The question here is which of 13 crystals of space group I-4m2 has a minimum optical phonon frequency of 25 cm⁻¹, to within 4 cm⁻¹. I calculated the minimum optical phonon frequency of the candidates one after another with PET-OMat-S, using UPET 0.3.1. Earlier calculations provide the bulk modulus for each of the candidates. These values are collected in the table below.

\begin{tabular}{lr}
\hline
candidate & bulk modulus (GPa) \\
\hline
ErSbO4 & 141.06 \\
La2Ga5In5Co & 42.53 \\
Zn4BeSe5 & 59.01 \\
HfTiCoSi2 & 158.78 \\
Hg5Se3S2 & 42.84 \\
Zn2Cd3TeS4 & 53.28 \\
Al2CuAsSe2 & 65.10 \\
Hf4CN2 & 218.46 \\
Al5Sb3As2 & 55.01 \\
AlGa2As2P & 66.43 \\
AlGa2As2N & 81.76 \\
Si5Ge2C3 & 126.51 \\
Al2InAsN2 & 109.93 \\
\hline
\end{tabular}

Among crystals of space group I-4m2, a higher bulk modulus has in earlier calculations mostly gone together with a higher minimum optical phonon frequency, and I relied on this to choose the next candidate. The search opened with AlGa2As2P, which yielded 79 cm⁻¹. That is too high. Moving to a lower bulk modulus, I calculated La2Ga5In5Co, whose bulk modulus is 42.53 GPa, and found 24 cm⁻¹. This agrees with 25 cm⁻¹ within the tolerance, so no further candidates needed to be examined.